## Finding the biaxial strain in the (0001) plane that gives BaSr2Cl6 (P-6) the wanted band gap

The question is at which biaxial strain in the (0001) plane the band gap of BaSr2Cl6 (P-6) reaches 5.41 eV, within 0.02 eV. We answer it with r2SCAN calculations in VASP. We can only run the calculation at a fixed set of settings, namely -4.5, -3, -1.5 and 0 %.

We start at 0 % and get 5.13 eV.

So the opening run was at the edge of the range, and it gave too low a value. There is no room to go further out, which means every remaining candidate is on one side. We take -1.5 % next and get 5.27 eV.

A linear estimate from the last two points puts the target near -3.0 %. So we go to -3 %, the closest available setting, and get 5.40 eV.

This is close enough to the target of 5.41 eV, and we can stop.